Calculations with PET-OMAD-S in UPET were used to find, among 11 crystals that contain tantalum, one whose maximum zone-centre phonon frequency without LO shift is 416 cm⁻¹, within 20 cm⁻¹. One candidate was calculated at a time. From earlier calculations, the following values of mean nearest-neighbour distance are available for the candidates:

```
candidate   structure  mean nearest-neighbour distance (Å)
TaVC2          P4/mmm                                2.151
TaNbSi4          F222                                2.548
TaNb4N5          R-3m                                2.178
TaW7             Pm-3                                2.599
HfTaC2           R-3m                                2.244
TaAl2W         P4/mmm                                2.753
HfTa4C5          C2/m                                2.217
TaNbSi2C4        P3m1                                1.954
TaSi3Ge2C2         Cm                                2.035
Ba2TaGaO6      P4/mmm                                2.136
ZrTaNbN3         Imm2                                2.182
```

The candidates were chosen with the help of earlier results for crystals that contain tantalum, in which a larger mean nearest-neighbour distance mostly goes together with a lower maximum zone-centre phonon frequency without LO shift.

A value of 606 cm⁻¹ was obtained for TaNb4N5, the first candidate. To bring the result down, TaNbSi4 was taken next, as its mean nearest-neighbour distance of 2.548 Å is larger. It gave 409 cm⁻¹. This agrees with the target of 416 cm⁻¹ within the tolerance, and the search was concluded with this crystal. In total, two runs were made.